### Screening crystals of four elements for a target elastic constant C11

We searched among 9 crystals of four elements for one with an elastic constant C11 of 410.6 GPa, within 10.0 GPa, calculating the elastic constant C11 with PET-OMAD-S in UPET for one candidate at a time.

The candidates and their volume per atom, taken from earlier calculations, are summarised in the following table.

| candidate | volume per atom (Å³) |
|---|---|
| Zr2Si4Ge3C3 (P3m1) | 17.409 |
| Na2TiWO6 (R3) | 11.265 |
| ZrHf3CN3 (R3m) | 11.696 |
| Ti2Pt2SiGe (P-4m2) | 16.931 |
| GeSn2Pb4C (P3m1) | 31.382 |
| Zn2CdSe2S (I-4m2) | 23.015 |
| Zn2GePbO6 (R3) | 10.976 |
| Ta2V2CN (P3m1) | 11.945 |
| Ca2TiGeAs4 (I-4) | 24.619 |

Among crystals of four elements, earlier results indicate that a larger volume per atom is mostly accompanied by a lower elastic constant C11. This relation was used to select the next candidate.

For the first candidate, GeSn2Pb4C, we obtain an elastic constant C11 of 45.5 GPa. The value falls short of the target, and we therefore selected ZrHf3CN3, whose volume per atom of 11.696 Å³ is smaller. Its calculation gives 447.4 GPa. A straight line through the last two results puts the target at a volume per atom of about 13.499 Å³. Of those left, Ta2V2CN comes nearest (11.945 Å³), and it gives 416.4 GPa. With agreement within the tolerance, this crystal is the one sought, found after three runs.